We sought the pressure at which the lattice parameter a of VMnSbAs (P3m1) reaches 3.581 Å, within 0.008 Å, using PET-OMat-S calculations in UPET. Runs are available at 0, 2, 4 and 6 GPa and at no other settings.

A calculation at 0 GPa gives a value of 3.738 Å. Given that pressure usually shortens the lattice parameters, and that the value found so far is too high, the search continues at 2 GPa. The result there is 3.689 Å. A linear estimate based on the last two points places the target near 6.4 GPa. We therefore ran at 6 GPa, the closest setting available, and obtained 3.577 Å. As this falls within the tolerance, the search stops, having taken three runs in total.